## Searching crystals of space group P2/m for a given density

Out of 11 crystals of space group P2/m, we want the one with a density of 5.870 g/cm³, give or take 0.070 g/cm³. Each candidate gets its own PBE run in the unnamed code.

For each candidate we already know the mean atomic mass. Here it is:

```
candidate    mean atomic mass (u)
NaW2S4                       74.1
AlCuSb4O12                   42.8
GeSn3O8                      46.4
Ca3Mg3N4                     24.9
SiGe2SnO8                    35.0
Ca3ZnCu2O6                   34.1
Mg3HgO4                      42.2
In6Co2CuAu3                 121.8
NbMo3O8                      42.4
TiNi2MoSi4                   46.7
Al2NiAg                      55.1
```

Earlier results for crystals of space group P2/m show a pattern. Those with a higher mean atomic mass mostly have a higher density. We use that to pick the next candidate. Let's begin with Mg3HgO4. We get 6.281 g/cm³. That's above the target. We go for a lower mean atomic mass: SiGe2SnO8, with 35.0 u. Result: 5.827 g/cm³. That matches 5.870 g/cm³. This is the one. It took two runs.